Which of 9 crystals of space group Pmmm has a formation energy of −1.1551 eV/atom, within 0.0700 eV/atom? The formation energy is calculated with PBEsol in Quantum ESPRESSO, one candidate at a time.

Known values of mean atomic mass for all candidates:

```
candidate,mean atomic mass (u)
Sn2BrNF4,51
BaCaTiNbO6,41
RbMgHBr2,54
SrCaCo2O5,36
Ag3Hg3P2,123
LiLaCdSb2,100
Fe2Ni3Pt3,109
Zr5CrN6,49
Ta3VC4,80
```

Earlier results for crystals of space group Pmmm show that those with a higher mean atomic mass mostly have a higher formation energy. This guides the choice of candidates. The first candidate is Fe2Ni3Pt3, with a formation energy of −0.1769 eV/atom. To bring the value down, Ta3VC4 is chosen for its lower mean atomic mass of 80 u. It yields −0.6125 eV/atom. A linear estimate from the last two results points to a mean atomic mass near 44 u. The closest remaining candidate is BaCaTiNbO6, at 41 u, with −3.0650 eV/atom. The result falls short of the target. Moving to a higher mean atomic mass, we take Sn2BrNF4 (51 u), which gives −1.1407 eV/atom. This crystal fits the requirement within the tolerance, which completes the search after four runs.